The volume per atom of Li2Be2TeC (P4mm) as a function of pressure

We ask at which pressure the volume per atom of Li2Be2TeC (P4mm) reaches 10.6 Å³, within 0.1 Å³, and answer with PBE calculations in GPAW. Runs are available at 0, 5, 10, 15 and 20 GPa and at no other setting.

Our first run uses 5 GPa and returns 12.2 Å³. It is known that pressure lowers the volume per atom. As the present result is too high, the search continues with 15 GPa and finds 11.0 Å³. The last two runs define a straight line that hits the target at about 18.3 GPa. We calculate at the nearest available setting, 20 GPa, which gives 10.6 Å³. The result lies within the tolerance, which ends the search after three runs.